Among 14 crystals of space group P4/mmm, I looked for one with a formation energy of -2.3626 eV/atom, within 0.1000 eV/atom, calculating one at a time with r2SCAN in VASP 6.6.1. From calculations done before, the mean nearest-neighbour distance of each candidate is as follows:

| candidate | mean nearest-neighbour distance (Å) |
|---|---|
| FeNi3 | 2.47 |
| Ba2NbBiO6 | 2.25 |
| SrTa2SnO6 | 2.18 |
| Ba2TaIrO6 | 2.16 |
| KLaSn2O6 | 2.19 |
| FeNiPt2 | 2.65 |
| CoIrSi4 | 2.33 |
| Ag6AuPd | 2.87 |
| GaInB2As4 | 2.49 |
| CsLaBi2O7 | 2.23 |
| Cd7Si | 3.09 |
| Mg3Cu2P2S | 2.51 |
| ZrTiPb2O6 | 2.15 |
| Ba3ZrTi2O9 | 2.17 |

Among crystals of space group P4/mmm, a larger mean nearest-neighbour distance has mostly gone with a higher formation energy in earlier results. That steered which candidate I picked next.

The first candidate was Mg3Cu2P2S, and its formation energy came out as -0.6495 eV/atom. To bring the value down, I chose ZrTiPb2O6, with a smaller mean nearest-neighbour distance of 2.15 Å, and it gave -2.6211 eV/atom. Drawing a straight line through the last two points suggests a mean nearest-neighbour distance of roughly 2.20 Å. The closest remaining candidate is KLaSn2O6, at 2.19 Å, which gave -2.4081 eV/atom. That puts it within the tolerance, so I stopped the search with this crystal.